Using MACE-MPA-0+D3(BJ) in MACE 0.3.16, I calculate the density of one candidate at a time, looking among 11 crystals of space group Imm2 that contain oxygen for a value of 5.86 g/cm³ within 0.20 g/cm³.

Known values of the mean atomic mass for the candidates:

```
candidate	mean atomic mass (u)
HfTiSn2O8	49.3
Si2N2O	20.0
LaYAl2O6	37.8
MgZn2O3	33.8
Zn2CdSnO4	53.2
HfSi2SnO8	40.1
BaSrHf2O6	67.8
SiCO4	17.3
ZrAl2PbO6	44.8
LaScAl2O6	33.4
MgAl2Ga2CdO8	32.7
```

Among crystals of space group Imm2 that contain oxygen, a higher mean atomic mass has mostly gone with a higher density in earlier results. This guides which candidate I try next.

1. Starting with Si2N2O, I obtain 2.71 g/cm³.
2. That is too low, so I turn to a crystal with a higher mean atomic mass: ZrAl2PbO6, at 44.8 u. It gives 6.92 g/cm³.
3. Fitting a straight line to the last two results gives a mean atomic mass of about 38.6 u. The nearest candidate left is LaYAl2O6, at 37.8 u, which gives 5.91 g/cm³.

The result is close enough to 5.86 g/cm³. I take this crystal as the answer.